Sought: the share of C replaced by B at which the lattice parameter c of Si5SnC6 (Cm) reaches 7.603 Å, within 0.003 Å. This is answered by calculations with MACE-MPA-0 in MACE. Calculations are possible at 0, 5.56, 8.33 and 16.67 % and at no other setting.

The first run is made at 8.33 %. Result: 7.630 Å. This is too high. With one run, the direction is not yet known, so a second run is made at 5.56 %, giving 7.620 Å. A straight line through the two latest results meets the target at about 0.9 %. The setting 0 % is taken as nearest and gives 7.603 Å. This result lies within the tolerance, so no further runs are needed. Total: three runs.